Among 12 crystals of space group Cm that contain nitrogen, which has a band gap of 2.3 eV, within 0.1 eV? To find out, we calculated the band gap of one candidate at a time with SCAN in VASP. We did not relax the structures again. They had already been relaxed with PBEsol. The mean atomic mass of every candidate is known in advance and is listed below.

| candidate | mean atomic mass (u) |
|---|---|
| In4N3Cl3 | 60.8 |
| Al2GaInN4 | 36.8 |
| Ti4SN4O | 29.6 |
| In4Br2N3Cl | 69.7 |
| Sc2Al3GaN6 | 27.1 |
| CaInTlN2 | 77.5 |
| GaB2SbN2 | 40.2 |
| Al3In2P4N | 44.8 |
| InB2SbN2 | 47.7 |
| ScAl4InN6 | 29.3 |
| Y3ScSi6N8O6 | 28.7 |
| Ga3AlN4 | 36.5 |

For crystals of space group Cm that contain nitrogen, earlier results indicate that the band gap is mostly smaller where the mean atomic mass is higher. The choice of candidates follows this trend. We started with Ga3AlN4, which gives 2.8 eV. This is above the target, so we turned to GaB2SbN2, whose mean atomic mass of 40.2 u is higher. Its result is 0.2 eV. Fitting a straight line to the last two results gives a mean atomic mass of about 37.2 u for the target. The next candidate is Al2GaInN4 (36.8 u), the nearest one remaining, which gives 2.3 eV. This crystal is the one we were looking for, and the search ends here.